## Finding a crystal with a target formation energy among crystals that contain potassium

The task: find, among 11 crystals that contain potassium, a crystal whose formation energy comes within 0.07 eV/atom of −2.48 eV/atom. MACE computes one candidate after the other with MACE-MPA-0.

Each candidate's volume per atom comes from earlier calculations and appears in the table below.

| candidate | volume per atom (Å³) |
|---|---|
| CsKTl2O2 (P-1) | 27.15 |
| KHf2BiO6 (Fm-3m) | 14.02 |
| KSrNbSbO6 (F-43m) | 14.11 |
| KZr2BiO6 (Fm-3m) | 14.56 |
| K3Ta2NbS9 (P4/mmm) | 23.22 |
| KTe2O6 (Fd-3m) | 16.08 |
| K2Na2HCl3 (I4/mmm) | 26.29 |
| KBaTiNbO6 (F-43m) | 13.21 |
| KPd2O3 (R-3m) | 17.45 |
| KBiTe2 (R-3m) | 37.84 |
| KTi2BiO6 (Fm-3m) | 12.05 |

The search draws on a trend in earlier results for crystals that contain potassium. Those with a larger volume per atom mostly show a higher formation energy. First up is K2Na2HCl3, yielding −1.48 eV/atom. That is too high, so we pick a crystal with a smaller volume per atom: KTe2O6, with 16.08 Å³. It gives −1.35 eV/atom. The value for KTe2O6 moves the wrong way. Other factors besides the volume per atom are at work, so we keep searching. To bring the value down, we try KTi2BiO6, with a volume per atom of 12.05 Å³, which is smaller. It returns −2.47 eV/atom. The result meets the target of −2.48 eV/atom, so this crystal is the answer.